# Screening crystals of space group P4/mmm that contain nitrogen by elastic constant C11

Target: elastic constant C11 of 453.11 GPa ± 20.00 GPa among 8 crystals of space group P4/mmm that contain nitrogen. Candidates are calculated one by one with PBEsol in the unnamed plane-wave code.

Known volumes per atom of the candidates, from earlier calculations:

| candidate | volume per atom (Å³) |
|---|---|
| Li5TiAs2N | 13.4 |
| Zr2AsN | 16.1 |
| GaInN2 | 11.2 |
| Li5MoAs2N | 13.2 |
| ZrGeN2 | 11.8 |
| Ti3NbN4 | 9.6 |
| Sc2GaN3 | 10.7 |
| TiTaCN | 10.2 |

The choice of candidates follows a trend seen earlier for crystals of space group P4/mmm that contain nitrogen. Those with a larger volume per atom mostly have a lower elastic constant C11.

Starting with ZrGeN2: 344.21 GPa. The result is too low. Moving to a smaller volume per atom, TiTaCN at 10.2 Å³ gives 573.72 GPa. Linear estimate: target near volume per atom 11.0 Å³. GaInN2, at 11.2 Å³, is closest among those left and gives 367.61 GPa. Drawing a straight line through the last two results gives about 10.8 Å³ for the volume per atom. Of those left, Sc2GaN3 (10.7 Å³) is nearest: 426.40 GPa. Outcome of the search: no match. By the guiding rule and the data, the wanted volume per atom lies between 10.2 Å³ and 10.7 Å³, and no untried candidate has a value between these two. Runs made: four runs. Closest value: 426.40 GPa, for Sc2GaN3.